Our aim is a density of states near the Fermi level of 1.069 states/eV per atom for Fe9PdPt2 (P4/mmm), within 0.006 states/eV per atom. The setting to vary is the biaxial strain in the (100) plane, and each run is a PBE calculation in VASP 6.6.1. Runs can be done at 0, +1.5, +3 and +4.5 %, but not at any setting in between or beyond.

The search begins at +4.5 %, with a result of 0.975 states/eV per atom.

The value from the first run, taken at one end of the settings, is too low. Settings on one side are all that is left to try. Next comes +1.5 %, giving 1.069 states/eV per atom. This lies within the tolerance, and we stop here after two runs.